Among 9 crystals that contain scandium, we look for a band gap of 4.639 eV within 0.200 eV, computing each candidate with SCAN in VASP 6.6.1. The structures come from a prior relaxation with LDA.

The following table gives the known mean atomic mass of each candidate:

```
candidate           mean atomic mass (u)
ScTaO4 (P-4m2)                      48.3
Sc2AlGa2N5 (R3m)                    32.6
ScTaPb2O6 (P4/mmm)                  73.6
ScZnAlO4 (Imma)                     28.8
ScInO3 (R3c)                        41.6
ScAlMgO4 (Imma)                     22.9
LuY2ScTa4O16 (C2)                   57.4
Sc3Ga3In2 (P-6m2)                   71.7
YSc (WC type)                       66.9
```

Among crystals that contain scandium, a higher mean atomic mass has mostly gone together with a smaller band gap in earlier results, and the search makes use of this.

The search opens with ScInO3. Its band gap is 3.581 eV. Since the result is too low, we go to a lower mean atomic mass: ScZnAlO4, at 28.8 u, gives 4.150 eV. To raise the result, we pick ScAlMgO4, whose mean atomic mass is lower at 22.9 u. The calculation gives 4.931 eV. After three runs, we stop the search. Judging from the results and the rule that guides the search, the wanted crystal has a mean atomic mass between 22.9 u and 28.8 u. No remaining candidate has a mean atomic mass in this interval. Of the computed crystals, ScAlMgO4 comes closest, with 4.931 eV.